Which of 14 films that contain oxygen has an ionisation energy of 4.55 eV, to within 0.10 eV? Candidates are calculated one after another with PBEsol in VASP 6.6.1. The following table lists the mean nearest-neighbour distance of the candidates, taken from previous calculations.

\begin{tabular}{lrrr}
\hline
candidate & crystal structure & film & mean nearest-neighbour distance (Å) \\
\hline
LiAlO2(11-20) & R-3m & 5.6 Å & 1.85 \\
CaLi2GeO4(100) & I-42m & 7.7 Å & 1.87 \\
LaMg2TaO6(11-20) & R-3 & 11.1 Å & 2.01 \\
HfTiO4(010) & Pc & 5.3 Å & 1.87 \\
MgSiO3(100) & Pnma & 7.4 Å & 1.78 \\
HfPbO3(001) & Pnma & 8.7 Å & 2.10 \\
AlPO4(100) & I-4 & 5.1 Å & 1.58 \\
YZnPO(11-20) & R-3m & 3.8 Å & 2.21 \\
TaNO(100) & C2/m & 18.6 Å & 1.93 \\
Zn2CdO3(010) & Imm2 & 5.0 Å & 1.92 \\
GeSnO4(001) & I4\_1/a & 8.0 Å & 1.84 \\
KBrO3(11-20) & R3m & 8.9 Å & 1.90 \\
HfSnO4(010) & P2\_1/m & 3.4 Å & 1.98 \\
SrCaO2(11-20) & P-6m2 & 5.1 Å & 2.24 \\
\hline
\end{tabular}

Earlier results for films that contain oxygen show that those with a larger mean nearest-neighbour distance mostly have a lower ionisation energy. This trend guides the choice of the next candidate.

The search begins with LaMg2TaO6(11-20), for which the calculated ionisation energy is 5.79 eV.

That is too high, so the next candidate has a larger mean nearest-neighbour distance: YZnPO(11-20), at 2.21 Å. It gives 4.77 eV.

With the value too high, SrCaO2(11-20) is chosen next for its larger mean nearest-neighbour distance of 2.24 Å. The calculation returns 2.46 eV.

The search ends here without a match. Judging by the results obtained so far and by the rule that guided the search, the crystal sought should have a mean nearest-neighbour distance between 2.21 Å and 2.24 Å, yet none of the candidates not yet computed falls within that interval. The closest value found was that of YZnPO(11-20), at 4.77 eV.